Finding a desired onset of strong absorption among crystals of space group Cm

We search 8 crystals of space group Cm for an onset of strong absorption of 1.02 eV. The tolerance is 0.06 eV. Candidates are calculated one after the other with PBEsol in VASP.

For each candidate, the minimum direct gap is known from earlier calculations. The values are as follows.

| candidate | minimum direct gap (eV) |
|---|---|
| BaSrBi2O6 | 1.0 |
| ZrWMoO8 | 2.8 |
| ScInC3N6 | 1.8 |
| BaSrSb2O6 | 1.7 |
| Al2AsN | 1.6 |
| LuScC3N6 | 2.2 |
| YScC3N6 | 2.2 |
| CaNbVO6 | 2.6 |

Among crystals of space group Cm, those with a larger minimum direct gap mostly have a higher onset of strong absorption, according to earlier results. The search uses this trend. We start with LuScC3N6. It gives 3.17 eV. This is too high, so a crystal with a smaller minimum direct gap is next: BaSrBi2O6, with 1.0 eV. It gives 1.02 eV. This is the crystal sought. In total, two runs were made.